Among 16 films that contain silicon, I looked for one with a density of states near the Fermi level of 0.341 states/eV per atom, give or take 0.020 states/eV per atom. Each candidate was calculated separately with r2SCAN in the unnamed plane-wave code. Earlier calculations give the following mean nearest-neighbour distance for the candidates:

| candidate | crystal structure | film | mean nearest-neighbour distance (Å) |
|---|---|---|---|
| NiSi2(110) | fluorite | 11.4 Å | 2.293 |
| NiPtSiGe(010) | P2_1/m | 7.1 Å | 2.306 |
| Hf3Si2(101) | P4/mbm | 9.6 Å | 2.602 |
| Nb3Si3SnAs2(100) | – | 10 Å, Sn at the surface | 2.590 |
| ThPt2Si2(100) | P4/nmm | 8.5 Å | 2.545 |
| YCu2Si2(100) | I4/mmm | 5.9 Å | 2.462 |
| Hf2Si(100) | – | 10 Å, Hf at the surface | 2.683 |
| Ti2NiPtSi2(100) | Pmn2_1 | 3.7 Å | 2.401 |
| WMoSi2C4(11-20) | P3m1 | 6.2 Å | 1.873 |
| Ti2PdSi2Ge(010) | – | 9 Å, Pd at the surface | 2.549 |
| Pd5PtSi3(010) | Amm2 | 11.1 Å | 2.407 |
| NiSi(001) | Pnma | 11.2 Å | 2.259 |
| TiWSi2(010) | – | 8 Å, W at the surface | 2.635 |
| TiNiSi4(11-20) | R-3m | 7.3 Å | 2.322 |
| Ti3Ta2Si10(001) | – | 11 Å, Ta at the surface | 2.545 |
| LaRhSi(001) | P2_13 | 9.5 Å | 2.499 |

What helps here is that, in earlier results for films that contain silicon, a larger mean nearest-neighbour distance has mostly come with a higher density of states near the Fermi level. So the mean nearest-neighbour distance can guide which one to check.

First up: ThPt2Si2(100), with a density of states near the Fermi level of 0.539 states/eV per atom.

Since the result is above the target, I picked a crystal with a smaller mean nearest-neighbour distance, TiNiSi4(11-20) with 2.322 Å, and got 0.426 states/eV per atom.

Too high. Moving to a smaller mean nearest-neighbour distance, the next candidate is NiSi(001) (2.259 Å), which gives 0.346 states/eV per atom.

This crystal fits 0.341 states/eV per atom, which means the search is over after three runs.